# Selecting one of the crystals of space group C2/m by its shear modulus

The aim was to find, among 12 crystals of space group C2/m, a crystal whose shear modulus is 21 GPa to within 4 GPa. Each candidate was calculated separately using SevenNet-l3i5 in SevenNet 0.13.0. For each candidate, the volume per atom from earlier calculations is as follows.

```
candidate   volume per atom (Å³)
Bi4PIO4                   20.466
NbW3Si6Ge2                14.432
Al2AgAuO4                 11.521
FeNiMo4B4                 10.408
Ta2Br                     19.594
Sr2NbSnO6                 13.857
Nb2S5                     30.370
Ag3Au5Sn8                 23.800
ScAlInN3                  11.202
LuZrPt4                   18.225
Zr6As5C                   19.369
Ti2WMoC4                  10.305
```

The choice of the next candidate is guided by earlier results for crystals of space group C2/m, in which a larger volume per atom mostly coincided with a lower shear modulus. Starting with Ti2WMoC4, the result is 139 GPa. That is too high, so the next candidate should have a larger volume per atom: Nb2S5, at 30.370 Å³. It gave 8 GPa. That is too low, so the next candidate should have a smaller volume per atom: Bi4PIO4, at 20.466 Å³. It gave 25 GPa. That matches the target of 21 GPa, so this crystal is the one looked for.